The aim was to find the strain along [100] under uniaxial stress for which the density of PdPtSi2 (Pmn2_1) equals 10.286 g/cm³ to within 0.004 g/cm³. To this end, LDA calculations were run with VASP 6.6.1. For this search, computations are limited to the settings -3, -2, -1 and 0 %.

A first calculation was made at 0 %, yielding 10.204 g/cm³. So far the result is too low. It is known that stretching a crystal usually lowers its density. Accordingly, -1 % is chosen as the next setting, and 10.230 g/cm³ is obtained. A linear estimate from the two most recent runs gives about -3.2 %. Since -3 % is the nearest available setting, it was used. The result was 10.285 g/cm³. The tolerance is met, and the search is concluded with three runs in total.